Using PBEsol in VASP, I looked for the biaxial strain in the (11-20) plane at which the in-plane stress of Al4Ag (P-6m2) equals −1.525 GPa to within 0.300 GPa. Only the following settings could be computed: -2, -1, +1 and +2 %.

My first run, at +2 %, gives 1.881 GPa. So far the value was too high. It is well established that more stretching needs more tensile stress, so the next setting to try was +1 %, and it gave 0.555 GPa. A straight line through the last two runs reaches the target at about −0.6 %. The nearest setting available is −1 %, and it gives −1.577 GPa. This falls within the tolerance, and I stopped there.